Tuning the mean nearest-neighbour distance of ZrTi3O8 (P-4m2) through the pressure

This page records a search for the pressure that gives ZrTi3O8 (P-4m2) a mean nearest-neighbour distance of 1.9421 Å, within 0.0020 Å. All runs were made with SevenNet-0 in SevenNet. No settings other than 0, 4, 8, 12 and 16 GPa are accessible for the runs.

The first run is made at 0 GPa, and 1.9853 Å is obtained. It is known that pressure usually brings the atoms closer together. With the current value too high, the search was therefore moved to 8 GPa, which gave 1.9609 Å. Linear estimation from the last two runs points to about 14.2 GPa, so 16 GPa is used as the nearest setting. This yields 1.9408 Å. Since the tolerance is satisfied, the search stops at this point, after three runs.

The runs described in this section are listed below in chronological order.

```
pressure (GPa),mean nearest-neighbour distance (Å)
0,1.9853
8,1.9609
16,1.9408
```